We require the biaxial strain in the (001) plane that brings the density of HgSnH2O4 (Pmc2_1) to 7.17 g/cm³ (tolerance 0.01 g/cm³). Runs were made with VASP 6.6.1 at the PBEsol level. For this study, calculations are possible at -1, 0, +1 and +2 % and at no other setting.

The initial run was made at 0 % and gave 7.32 g/cm³.

Because stretching a crystal usually lowers its density, a value that is too high points towards +1 %. That setting is run next and yields 7.24 g/cm³.

The last two runs, joined by a straight line, point to about +1.9 %. The run at +2 %, the nearest available, gives 7.17 g/cm³.

The value falls within tolerance, which concludes the search after three runs.